This search looked for the share of Cl replaced by H that brought the Debye temperature of KCl (rock salt) to 287 K, within 4 K, using PBEsol calculations in VASP. The settings open to the runs were limited to 0, 25, 50, 75 and 100 %.

A first run was made at 0 %, giving 235 K. Starting from an extreme setting gave a value that was too low. With every remaining setting on one side, 25 % was tried next, and the result was 249 K. A straight line through the last two runs reached the target at about 93 %. The nearest available setting was 100 %, which gave 318 K. The straight line through the two latest points met the target at about 66 %. At 75 %, the nearest available setting, the result was 289 K. Since this lay within the tolerance, the search was complete.